Which of 11 crystals that contain boron comes to a density of states near the Fermi level of 0.17 states/eV per atom, give or take 0.02 states/eV per atom? To find out, PBE calculations in Elk are run for one candidate at a time.

The mean atomic mass of every candidate is already known and is listed below.

| candidate | structure | mean atomic mass (u) |
|---|---|---|
| InBSb2 | P-4m2 | 92.29 |
| NbReB | Fmmm | 96.64 |
| Al2RuB6 | R-3m | 24.43 |
| AlB2 | P6/mmm | 16.20 |
| TaB2 | P6/mmm | 67.52 |
| Gd3AlB | Pm-3m | 101.91 |
| Ti6Si2B | P-62m | 39.35 |
| CrMoB2 | I4_1md | 42.39 |
| ReMoB2 | I4_1md | 75.95 |
| Al2CuB6 | R-3m | 20.26 |
| BSbP2 | P-4m2 | 48.63 |

Earlier results for crystals that contain boron point to a tendency for the density of states near the Fermi level to be higher when the mean atomic mass is higher, and the search makes use of this.

1. First to be calculated is NbReB, which comes out at 0.67 states/eV per atom.
2. Since the result lies above the target, the next candidate should have a lower mean atomic mass. The crystal CrMoB2, with 42.39 u, gives 0.48 states/eV per atom.
3. To bring the result down, a crystal with a lower mean atomic mass is needed, and AlB2, with a mean atomic mass of 16.20 u, gives 0.12 states/eV per atom.
4. By a linear estimate from the last two results, the target corresponds to a mean atomic mass near 19.84 u. The closest remaining candidate is Al2CuB6 (20.26 u), which yields 0.16 states/eV per atom.

With this the result falls inside the tolerance, which identifies the crystal that was looked for.